Crystals of space group R-3m screened for a wanted density

Among 14 crystals of space group R-3m, we looked for a density of 8.600 g/cm³, within 0.200 g/cm³. The density was computed with AM05 in SIESTA for one candidate at a time. The known mean atomic mass of every candidate is listed below.

```
candidate  mean atomic mass (u)
CuAuO2                     73.1
YCuO2                      46.1
Ge2SeS                     64.1
K6SeC                      40.7
Y2Sc3N5                    38.3
ScInN2                     46.9
In4C3                      70.8
ScGaN2                     35.7
Na3AgO2                    34.8
K4HgAs2                    72.4
CaSnN2                     46.7
Li4Tl2CS                   60.1
SrHfN2                     73.5
AgRu                      104.5
```

We guided the choice by a trend seen in earlier results for crystals of space group R-3m. Those with a higher mean atomic mass mostly show a higher density.

AgRu was calculated first. It gives 11.691 g/cm³. The value is too high. The next candidate, SrHfN2, has a lower mean atomic mass of 73.5 u and gives 8.672 g/cm³. This crystal meets the target of 8.600 g/cm³, and the search ends.